For GaCd2AgS4 (I-42m), we seek the share of S replaced by Se that yields a volume per atom of 23.475 Å³ to within 0.200 Å³, by means of r2SCAN calculations in the unnamed plane-wave code. The search is restricted to the discrete settings 0, 25, 50, 75 and 100 %.

Starting at 25 %, we obtain 24.232 Å³. As the result lies above the target and the direction of change is not yet known, a second calculation is carried out at 75 %. It gives 25.933 Å³. From a linear estimate through the last two points, the target should lie at roughly 3 %. At 0 %, the closest available setting, we obtain 23.432 Å³. Agreement with 23.475 Å³ is thus achieved within the tolerance, concluding the search after three runs.